Find the strain along [111] under uniaxial stress for which the Fermi velocity of MnNi (CsCl type) is 3.441 ×10⁵ m/s, to within 0.007 ×10⁵ m/s. The Fermi velocity comes from PW91 calculations in FLEUR. The geometries come from an earlier relaxation with PBEsol, not from the method used for the values. The available settings are -4.5, -3, -1.5 and 0 %. There are no runs at any other setting.

First run, at 0 %: 3.475 ×10⁵ m/s.
Too high at an extreme setting means the search can only move one way. The next run uses -3 % and returns 3.393 ×10⁵ m/s.
Draw a straight line through the last two points: it hits the target near -1.2 %. We take -1.5 %, the closest setting, and get 3.438 ×10⁵ m/s.
Inside the tolerance. The search finishes after three runs.

Written out in one place, the runs above in the order they were made:

```
strain (%)  mean Fermi velocity (×10⁵ m/s)
0                                    3.475
-3                                   3.393
-1.5                                 3.438
```